Screening of crystals that contain lead for a chosen density of states near the Fermi level

The task was to identify, among 9 crystals that contain lead, a crystal with a density of states near the Fermi level of 0.53 states/eV per atom ± 0.02 states/eV per atom. I calculated candidates one by one using rSCAN in GPAW. Structural relaxation was done separately, with PBE, before these runs. I list the candidates with their mean atomic mass, which was available before the search.

| candidate | mean atomic mass (u) |
|---|---|
| Ge7Pb (P3m1) | 89.45 |
| Si3Ge4Pb (P3m1) | 72.75 |
| CuAuSn4Pb4 (C2) | 156.42 |
| Mg2PbP2 (P-4m2) | 63.55 |
| GePb (I-4m2) | 139.91 |
| LaPb3 (Cu3Au type) | 190.13 |
| Ge7Pb (Pmm2) | 89.45 |
| SnPb (I-4m2) | 162.95 |
| Ge3Sn4Pb (P3m1) | 112.49 |

To choose among the candidates, I rely on earlier results for crystals that contain lead, which show that those with a higher mean atomic mass mostly have a higher density of states near the Fermi level. Starting candidate: LaPb3, result 0.65 states/eV per atom. Since the value exceeds the target, I took SnPb, whose mean atomic mass is lower at 162.95 u. The result was 0.53 states/eV per atom. That matches the target of 0.53 states/eV per atom within the tolerance, so this is the crystal I was after.